With PET-MAD-S 1.6+D3(BJ) in UPET, 10 crystals that contain aluminium are calculated one at a time until an elastic constant C12 within 4.00 GPa of 115.07 GPa is found. Earlier calculations give the following values of formation energy for the candidates.

\begin{tabular}{lrr}
\hline
candidate & structure & formation energy (eV/atom) \\
\hline
YSc3Al4N8 & R-3m & -1.7805 \\
Sc4AlN5 & I4/mmm & -2.0894 \\
Al2AsP & R3m & -0.6503 \\
ScAl2InN4 & R-3m & -1.2647 \\
AlInS3 & R32 & -1.0464 \\
InAlSb2 & P-4m2 & -0.2039 \\
Al2TeSe & R3m & -0.5869 \\
Y2Sc3Al2N7 & R3m & -1.8762 \\
AlN & wurtzite & -1.6904 \\
AlBiTeSe2 & R3m & -0.5139 \\
\hline
\end{tabular}

Among crystals that contain aluminium, earlier calculations indicate that a higher formation energy usually goes with a lower elastic constant C12, and the search is guided accordingly.

The search starts with Y2Sc3Al2N7, which gives 123.27 GPa.

Since the value lies above the target, YSc3Al4N8 is chosen for its higher formation energy of −1.7805 eV/atom. Its result is 113.28 GPa.

This crystal meets the target of 115.07 GPa, which concludes the search after two runs.